### Ti2Pd (I4/mmm): the thickness of a film with (110) faces needed for a target density of states near the Fermi level

This search finds the thickness of a film with (110) faces that gives Ti2Pd (I4/mmm) a density of states near the Fermi level of 1.28 states/eV per atom, within 0.03 states/eV per atom. Each run is a PBE calculation in GPAW 26.7.0. Calculations are available only at 4.4, 6.6, 8.8 and 11 Å.

Run one, at 6.6 Å: 1.77 states/eV per atom. This is too high, and a single run does not show which way to go. A second run at 8.8 Å gives 1.40 states/eV per atom. The direction was right, the step too small. At 11 Å, further along, the value is 1.26 states/eV per atom. At 11 Å, the value of 1.26 states/eV per atom meets the target of 1.28 states/eV per atom. The search took three runs.